We look for a crystal with a maximum gap near the Fermi level of 0.6 eV, give or take 0.1 eV, among 11 arsenic-doped crystals. The calculations use PBEsol in the unnamed plane-wave code and are done for one candidate at a time.

For each candidate, the distance to the site's neighbours is available from earlier calculations, as listed here.

\begin{tabular}{lrrr}
\hline
candidate & crystal structure & defect & mean distance to neighbours (Å) \\
\hline
CuPN2 & I-42d & As-doped, cell of 40 atoms & 1.800 \\
Cd2SeS & P-4m2 & As-doped, cell of 32 atoms & 2.569 \\
Mg2SeS & P-4m2 & As-doped, cell of 32 atoms & 2.587 \\
CuBC4N4 & P-43m & As-doped, cell of 40 atoms & 1.649 \\
Ga2TeSe2 & I4\_1md & As-doped, cell of 30 atoms & 2.434 \\
Zn3HgS4 & Pm & As-doped, +2\% biaxial strain in the (010) plane, cell of 32 atoms & 2.402 \\
InP & wurtzite & As-doped, cell of 36 atoms & 2.610 \\
Sc2S3 & Fddd & As-doped, cell of 40 atoms & 2.678 \\
Se3S & P3\_121 & As-doped, cell of 36 atoms & 2.476 \\
Al2O3 & C2/m & As-doped, cell of 60 atoms & 2.378 \\
ZnS & P6\_3mc & As-doped, cell of 32 atoms & 2.540 \\
\hline
\end{tabular}

Earlier calculations on arsenic-doped crystals show that the maximum gap near the Fermi level mostly decreases as the distance to the site's neighbours increases. This rule, which we apply only to arsenic-doped crystals, guides the choice. We start with As-doped Cd2SeS. The calculation gives 0.4 eV. The result is below the target. The next candidate should have a smaller distance to the site's neighbours, so we take As-doped Se3S (2.476 Å) and obtain 0.6 eV. This is the crystal we were looking for, so the search ends after two runs.